Out of 9 crystals of space group I-42m, which one has a minimum direct gap of 2.504 eV within 0.200 eV? Candidates are calculated one at a time with r2SCAN-L in VASP 6.6.1 to answer this. Earlier calculations already give the volume per atom for every candidate, as listed here:

| candidate | volume per atom (Å³) |
|---|---|
| Mg2InCuS4 | 21.8 |
| Li3NbO4 | 11.2 |
| Ga2CdGeAs4 | 24.3 |
| Li3PO4 | 9.5 |
| Mg2AlCuS4 | 20.3 |
| Li3BiO4 | 11.8 |
| Ga2CdSiAs4 | 23.6 |
| Mg2ScCuS4 | 21.6 |
| Li3VO4 | 10.4 |

Among crystals of space group I-42m, earlier results indicate that a larger volume per atom usually goes with a smaller minimum direct gap. That trend is used to guide the search.

The search begins with Li3PO4, for which the minimum direct gap is 7.005 eV.

The result is too high, so a crystal whose volume per atom is larger comes next. That is Mg2ScCuS4 (21.6 Å³), which gives 2.264 eV.

A linear estimate from the last two results points to a volume per atom of roughly 21.0 Å³. The nearest remaining crystal is Mg2AlCuS4 (20.3 Å³), and its result is 2.452 eV.

This is the one we were after, which ends the search after three runs.